### Locating the share of Si replaced by Sn at which Si3Ge3N8 (Pm) attains a given lattice parameter c

Using PBEsol in the unnamed code, we determined the share of Si replaced by Sn required for the lattice parameter c of Si3Ge3N8 (Pm) to equal 8.545 Å within 0.040 Å. Runs are available at 0, 33.3, 66.7 and 100 % and at no other settings.

We began at 66.7 %, which yielded 8.386 Å.

With the value too low and only one run available, the direction was uncertain, so a second calculation was carried out at 33.3 %. It gave 8.093 Å.

From a linear estimate through the last two runs, the target should be reached at roughly 85 %. At 100 %, the closest accessible setting, the value was 8.554 Å.

The result is within the tolerance, and no further runs were needed. In total the search took three runs.